Among 10 chlorine-doped crystals, we seek one whose substitution energy is 4.522 eV, within 0.200 eV. Calculations with r2SCAN in VASP check the candidates one at a time.

Earlier calculations give the distance to the site's neighbours of each candidate. The table lists them.

```
candidate  crystal structure                             defect  mean distance to neighbours (Å)
Zn2TeSe                P-4m2         Cl-doped, cell of 32 atoms                             2.66
TaWO4                   Cmmm         Cl-doped, cell of 24 atoms                             2.36
MoB2                  P6/mmm         Cl-doped, cell of 24 atoms                             2.39
BaIr2B2               I4/mmm         Cl-doped, cell of 25 atoms                             2.86
Sn2TeS3                 Ima2         Cl-doped, cell of 24 atoms                             2.86
PtS                 P4_2/mmc         Cl-doped, cell of 32 atoms                             2.42
TaSeS                      –  Cl-doped, sheet, cell of 36 atoms                             2.62
MgCr5Se8               F-43m         Cl-doped, cell of 28 atoms                             2.58
CsO                     Immm         Cl-doped, cell of 32 atoms                             3.14
Nb2SnC              P6_3/mmc         Cl-doped, cell of 32 atoms                             2.39
```

The choice follows a trend seen in earlier results for chlorine-doped crystals. In these crystals, the substitution energy mostly falls as the distance to the site's neighbours rises. A larger distance to the site's neighbours usually means a lower substitution energy. For Cl-doped MgCr5Se8, the first candidate, the substitution energy is -0.516 eV. That is too low. So the next crystal should have a smaller distance to the site's neighbours. We pick Cl-doped TaWO4, with 2.36 Å. It gives 4.423 eV. This is the crystal the search was looking for.